### Finding the pressure that gives CoAgPtRu (Pmmm) the wanted lattice parameter a

For CoAgPtRu (Pmmm), the lattice parameter a should come to 3.763 Å, within 0.001 Å, and the task is to find the pressure that does this. Calculations are made with MACE-MPA-0 in MACE. The calculations can be set up at 0, 1.5, 3 and 4.5 GPa, and at no other settings.

The first run, at 0 GPa, gives 3.787 Å. So far the result is too high. It is known that pressure usually shortens the lattice parameters. That points to 3 GPa as the next setting, and it gives 3.770 Å.

A linear estimate from the last two points puts the target near 4.2 GPa. I run at 4.5 GPa, the closest setting, and get 3.764 Å. With this result inside the tolerance, the search is complete after three runs.

The table below lists all runs described above, in the order in which they were made.

| pressure (GPa) | a (Å) |
|---|---|
| 0 | 3.787 |
| 3 | 3.770 |
| 4.5 | 3.764 |